## Finding a crystal with a chosen Young's modulus among crystals of four elements

Which crystal should we pick? The candidates are 11 crystals of four elements. The goal is a Young's modulus of 238.6 GPa, within 9.0 GPa. We compute the Young's modulus of each candidate separately, with PET-OMAD-S in UPET. Before we start, here is the volume per atom of each candidate, taken from earlier calculations.

| candidate | volume per atom (Å³) |
|---|---|
| ScAl4GaN6 (P3m1) | 11.2 |
| GaB3As2N2 (P3m1) | 11.1 |
| HfTiSi4N8 (Pm) | 11.8 |
| BeCdTeSe (Pmm2) | 24.8 |
| Hf2NbC2N (I4mm) | 11.5 |
| SrBiAsS6 (P312) | 25.2 |
| RbGaSbH (P3m1) | 25.7 |
| ZrHfGe2O8 (I-4) | 10.3 |
| Al3NiRhRu (P4mm) | 12.7 |
| Ba2VInO6 (P4/mmm) | 13.5 |
| NaScTeS (R3m) | 23.5 |

Among crystals of four elements, a larger volume per atom mostly goes with a lower Young's modulus. This guides our choice.

1. First up: NaScTeS. We get a Young's modulus of 65.9 GPa.
2. To bring the value up, the next candidate has a smaller volume per atom: Ba2VInO6 (13.5 Å³). The result is 197.7 GPa.
3. From a straight line through the last two results, we expect the target near a volume per atom of 10.4 Å³. Among those left, ZrHfGe2O8 is nearest, with 10.3 Å³. There we get 242.6 GPa.

This crystal meets the target, 238.6 GPa, and we stop after three runs.